At what share of Ca replaced by La does the transverse speed of sound of Ca (fcc) come to 2.31 km/s, within 0.09 km/s? Calculations with PET-OMAD-S in UPET 0.3.1 answer this. The available settings are limited to 0, 50, 75 and 100 %.

The first calculation is done at 100 %. It comes out at 0.49 km/s. The first run already used a setting at one end of the range, and its result came out too low. That leaves only the settings on one side, so the next run uses 50 %, which gives 1.25 km/s. Still short of the target, though closer. Going further, to 0 %, we obtain 2.25 km/s. The result falls within the tolerance, so the search is finished after three runs.